We search among 12 crystals that contain cadmium for one with a minimum direct gap of 0.937 eV within 0.050 eV, computing one candidate at a time with PBE+D3(BJ) in GPAW. We first relax all structures with PBE and then run the calculations on them. The candidates and their known mean atomic mass are:

```
candidate    structure  mean atomic mass (u)
Cd2SeS           P-4m2                    84
MgZn2CdSe4       P-42m                    73
Zn2CdHgSe4       P-42m                    95
MgZnCdTe3         P3m1                    97
CdP2            Pna2_1                    58
CdSb2           Pna2_1                   119
Mg2Cd2TeSe3       P3m1                    80
Zn2CdHgTe4       P-42m                   119
Cd3SeS2           P3m1                    80
CdZnS2            P3m1                    60
MgZnCdS3          P3m1                    50
MgZnCdSe3         P3m1                    73
```

Among crystals that contain cadmium, a higher mean atomic mass has mostly gone together with a smaller minimum direct gap in earlier results, and the search makes use of this.

The search opens with Cd2SeS. Its minimum direct gap is 0.682 eV.

Since the result is too low, we go to a lower mean atomic mass: MgZn2CdSe4, at 73 u, gives 1.214 eV.

To lower the result, we pick Mg2Cd2TeSe3, whose mean atomic mass is higher at 80 u. The calculation gives 0.929 eV.

That is within the tolerance, so the search has found its crystal.